This section searches for the share of Ga replaced by Al that gives GaN (wurtzite) a mean nearest-neighbour distance of 1.9075 Å, with a tolerance of 0.0020 Å. All runs use PBE, as implemented in Quantum ESPRESSO. The available settings are limited to 0, 33.3, 50, 83.3 and 100 %.

We start at 100 %, which gives 1.9024 Å. Settings on only one side remain after the first run, at an extreme setting, returned a value that is too low. Running 50 % next gives 1.9177 Å. The last two runs, joined by a straight line, point to about 83 %. At 83.3 %, the nearest available setting, the result is 1.9075 Å. This meets the target of 1.9075 Å within the tolerance, and no further runs are needed.

The table below lists all runs described above, in the order in which they were performed.

<table>
<tr><th>share replaced (%)</th><th>mean nearest-neighbour distance (Å)</th></tr>
<tr><td>100</td><td>1.9024</td></tr>
<tr><td>50</td><td>1.9177</td></tr>
<tr><td>83.3</td><td>1.9075</td></tr>
</table>